For MgTe (NiAs type), the biaxial strain in the (10-10) plane is varied until the density comes to 4.908 g/cm³, within 0.010 g/cm³. The calculations use SevenNet-l3i5+D3(BJ) in SevenNet 0.13.0. Calculations are limited to -2, -1, 0, +1 and +2 %.

At −2 %, the result is 5.059 g/cm³.
Because stretching a crystal usually lowers its density, a value that is too high calls for a move toward −1 %. That run gives 5.006 g/cm³.
A linear estimate from the last two runs puts the target near +0.8 %. The next run is at +1 %, the closest setting available, and gives 4.904 g/cm³.
This is within the tolerance, and the search ends after three runs.